Using PBE+D3(BJ) in GPAW 26.7.0, we calculate the density of 10 crystals that contain copper one by one until one reaches 5.46 g/cm³, within 0.10 g/cm³.

The mean atomic mass of each candidate is already known and is listed in the table below.

| candidate | structure | mean atomic mass (u) |
|---|---|---|
| ScCuBi2Se5 | P3m1 | 102.37 |
| InCuBi2Se5 | P3m1 | 110.13 |
| CuCl | wurtzite | 49.50 |
| InCuP2Se6 | P-31c | 71.41 |
| GaCuI4 | P2/m | 106.81 |
| YCuTe2 | P-4m2 | 101.91 |
| InCuI2Br2 | P2/m | 98.66 |
| CuHgCl4 | P-4m2 | 67.66 |
| Al3Cu | Cu3Au type | 36.12 |
| InCuH2O2 | P-4m2 | 35.40 |

For crystals that contain copper, previous results suggest a simple guide: where the mean atomic mass is higher, the density is mostly higher as well. The candidates are picked with this in mind. The first candidate is YCuTe2, with a density of 6.69 g/cm³. The value is too high. A lower mean atomic mass should help, so InCuP2Se6 (71.41 u) is next. Its result is 5.22 g/cm³. Because this is too low, we try InCuI2Br2, which has a higher mean atomic mass (98.66 u), and obtain 5.50 g/cm³. This is close enough to 5.46 g/cm³, so this crystal is the answer to the search.